Pressure and the lattice parameter a of ZrC (rock salt)

At which pressure does the lattice parameter a of ZrC (rock salt) equal 4.6607 Å, within 0.0020 Å? The question is answered by PBEsol calculations in VASP. The setting can take only the values 0, 1.5, 3 and 6 GPa, and no others are available for calculation.

Starting at 0 GPa, the calculation gives 4.6715 Å.

At this stage the result was too high. It is known that pressure usually shortens the lattice parameters. Accordingly, the search moved to 1.5 GPa, where the calculated value was 4.6618 Å. This result lies within the tolerance, and the search ended.